### Strain along [100] under uniaxial stress and the volume per atom of Al3As2P (I-4m2)

This search determines the strain along [100] under uniaxial stress that brings the volume per atom of Al3As2P (I-4m2) to 21.782 Å³ (tolerance 0.010 Å³). Each run is an LDA calculation in VASP 6.6.1. Runs are available only at 0, +0.75, +1.5 and +2.25 %.

A first calculation at 0 % yields 21.673 Å³. The result so far is too low. Since stretching a crystal usually gives it more volume, the next run uses +0.75 %, which gives 21.750 Å³. The last step went the right way but not far enough, so the next run is at +1.5 %. It gives 21.823 Å³. The target of 21.782 Å³ lies between the results for the neighbouring settings +0.75 % and +1.5 %, but neither is within the tolerance. The closest is +0.75 %, with 21.750 Å³. A straight line between the two results reaches the target at about +1.08 %.